# Finding the thickness of a film with (110) faces that gives LiCl (rock salt) the wanted minimum direct gap

The question here is at which thickness of a film with (110) faces the minimum direct gap of LiCl (rock salt) reaches 4.67 eV, within 0.02 eV. We answer it with PBEsol calculations in GPAW 26.7.0. Runs can only be done at the following settings: 5.4, 9, 12.6 and 16.1 Å.

Starting at 9 Å, we get 5.02 eV. The value is too high, but one run does not show the direction. We try 12.6 Å next and get 5.12 eV. Since that went the wrong way, the next run is at 5.4 Å, on the opposite side. It gives 4.67 eV. This falls inside the tolerance, so the search is finished.